This search goes through 15 crystals of two elements looking for a volume per atom of 29.366 Å³ (tolerance 1.000 Å³). Each candidate is calculated on its own, using CHGNet 0.3.0 in the chgnet package. For guidance, the mean atomic mass of each candidate, already known:

| candidate | mean atomic mass (u) |
|---|---|
| ScN (rock salt) | 29 |
| LaNi5 (P6/mmm) | 72 |
| TaO2 (rutile) | 71 |
| AuPd (P4/mmm) | 152 |
| Nb3Ir (Pm-3n) | 118 |
| Ga3O4 (Fd-3m) | 39 |
| TlI (zinc blende) | 166 |
| Ge5Sn3 (P-43m) | 90 |
| ZrP2 (P6/mmm) | 51 |
| TaH2 (fluorite) | 61 |
| CeO2 (rutile) | 57 |
| TlF (zinc blende) | 112 |
| SrTe (rock salt) | 108 |
| Cu3O4 (Fd-3m) | 36 |
| GaBi (zinc blende) | 139 |

For crystals of two elements, past results show mean atomic mass and volume per atom mostly rising together: a higher mean atomic mass, a larger volume per atom. That steers the search. ScN goes first and gives 11.564 Å³. Below target. Next is Ge5Sn3, with a higher mean atomic mass (90 u). Result: 28.683 Å³. So this crystal is the one the search was after. Done after two runs.